### Tuning the in-plane stress of LiGaO2 (Pna2_1) by biaxial strain in the (010) plane

This section determines the biaxial strain in the (010) plane for which the in-plane stress of LiGaO2 (Pna2_1) is -1.6 GPa within 0.2 GPa. All runs use PBE in VASP. Runs are available at -1, -0.5, +0.5 and +1 % and at no intermediate or further settings.

The run at +0.5 % is the first and gives 0.8 GPa. So far the result is too high. From physics, more stretching needs more tensile stress. Accordingly, -0.5 % was run next, and it gave -0.8 GPa. The straight line through the two most recent results crosses the target at about -1.00 %. At -1 %, the nearest setting available, the result is -1.6 GPa. This is within the tolerance, so the search ends after three runs.